The search looks among 13 crystals that contain nitrogen for one with a mean nearest-neighbour distance of 2.69 Å ± 0.04 Å. Candidates are calculated one by one with PBE in VASP 6.6.1. Known values of mean atomic mass for all candidates:

```
candidate    structure  mean atomic mass (u)
Al5InN6            R32                  27.8
Zr2VCN2           P3m1                  45.6
Ti3V3C2N4         C2/m                  31.4
Ge5SnN8             Pm                  42.4
Sc3InN4           C2/c                  38.2
Li2CN2          I4/mmm                  10.8
Sm3InN           Pm-3m                 116.0
MnGeN2            P3m1                  38.9
Al3InSb3N          R3m                  71.9
Ga6As3P2N         P31m                  59.9
BN         zinc blende                  12.4
AlIn3N4           C2/m                  53.4
GaIn4As4N         I4mm                  84.3
```

For crystals that contain nitrogen, earlier results indicate that the mean nearest-neighbour distance is mostly larger where the mean atomic mass is higher. The choice of candidates follows this trend.

The first candidate is Ge5SnN8, with a mean nearest-neighbour distance of 1.87 Å.

That is too low, so a crystal with a higher mean atomic mass comes next: Sm3InN, with a mean atomic mass of 116.0 u. It gives 2.71 Å.

The search therefore ends: this is the crystal sought.